The aim is to find, among 12 crystals of two elements, one with an effective electron mass of 0.37 mₑ, within 0.03 mₑ. Candidates are calculated one by one with WC in Elk 10.4.9. Before these calculations, each structure was relaxed with PBEsol. Earlier calculations give the band gap of each candidate:

| candidate | structure | band gap (eV) |
|---|---|---|
| AlAs | zinc blende | 1.3 |
| BAs | zinc blende | 1.1 |
| HfO2 | fluorite | 3.7 |
| SrTe | rock salt | 1.6 |
| BaSe | rock salt | 1.9 |
| SiSn | zinc blende | 0.4 |
| LiF | rock salt | 9.1 |
| Li3P | P6_3/mmc | 0.6 |
| SiGe | zinc blende | 0.5 |
| InP | zinc blende | 0.5 |
| LiCl | rock salt | 6.3 |
| Li2Se | antifluorite | 2.8 |

For crystals of two elements, earlier results link a larger band gap to a larger effective electron mass in most cases, which helps pick the next candidate.

AlAs comes first. Its effective electron mass is 0.32 mₑ. The last result is too low. A larger band gap points to BaSe (1.9 eV), which gives 0.40 mₑ. This crystal meets the target of 0.37 mₑ, and the search ends after two runs.